Search over pressure for a chosen lattice parameter a of VGaTe4 (P2/m)

The lattice parameter a of VGaTe4 (P2/m) depends on the pressure, and PBE+D3(BJ) runs in the unnamed code are used to find where it reaches 6.24 Å, within 0.01 Å. The workflow accepts 0, 1, 2 and 3 GPa as settings and no others.

Starting at 0 GPa, the run returns 6.34 Å. The result is too high, and because pressure usually shortens the lattice parameters, the search moves to 2 GPa. This run gives 6.16 Å. A straight line through the last two runs reaches the target at about 1.1 GPa. The nearest available setting is 1 GPa, which gives 6.24 Å. This value is close enough to the target, and the search stops here.

The following table records every run in the sequence in which it was carried out.

| pressure (GPa) | a (Å) |
|---|---|
| 0 | 6.34 |
| 2 | 6.16 |
| 1 | 6.24 |